At what share of Ca replaced by Sr does the density of states near the Fermi level of Ca (fcc) reach 1.24 states/eV per atom, within 0.01 states/eV per atom? We answer this with calculations using PBEsol in FLEUR MaX-R8.1. Only the following settings are available for runs: 0, 25, 50, 75 and 100 %.

The run at 75 % comes first and gives 1.37 states/eV per atom. We are above the target and do not yet know in which direction the value falls, so a second run is made at 25 %. It yields 1.24 states/eV per atom. We have reached the target of 1.24 states/eV per atom within the tolerance, which ends the search.